Here's a search through 9 crystals of space group P2/m that contain silicon for a density of 10.7 g/cm³ (tolerance 0.1 g/cm³). Each density is a PET-OMat-S calculation in UPET, done one candidate at a time. Known mean atomic mass for all candidates:

```
candidate     mean atomic mass (u)
TiTa2VSi4                       72
Nd2Fe3Ru3Si4                    73
CoPtRu2Si8                      57
CoPdRu2Si8                      49
MgAlSi4                         27
Cu2Au3Pd2Si3                   102
Co2NiPtSi8                      50
NiIrRu2Si8                      56
CoNiRu2Si8                      45
```

For crystals of space group P2/m that contain silicon, earlier results suggest that those with a higher mean atomic mass mostly have a higher density too. That helps narrow down which candidate to try.

The first candidate is CoPtRu2Si8, and its density comes out at 6.3 g/cm³.

Too low means going to a higher mean atomic mass. For Nd2Fe3Ru3Si4 (mean atomic mass 73 u) the result is 7.7 g/cm³.

That's below the target. Next is Cu2Au3Pd2Si3, whose mean atomic mass is higher at 102 u, and it gives 10.7 g/cm³.

This one meets the target of 10.7 g/cm³, so the search ends here after three runs.